At which strain along [100] under uniaxial stress does the mean nearest-neighbour distance of Ga4In4SbAs7 (Amm2) reach 2.5680 Å, within 0.0006 Å? I answered this with PET-OMat-S calculations in UPET. Runs are possible at -2.4, -1.6, -0.8 and 0 % and at no other settings.

I started at 0 %, which gives 2.5710 Å.

The result so far is too high. Since stretching a crystal usually moves its atoms apart, I moved to −1.6 %, which gives 2.5633 Å.

Drawing a straight line through the last two results puts the target near −0.62 %. So next is −0.8 %, giving 2.5677 Å.

This lies within the tolerance, which ends the search after three runs.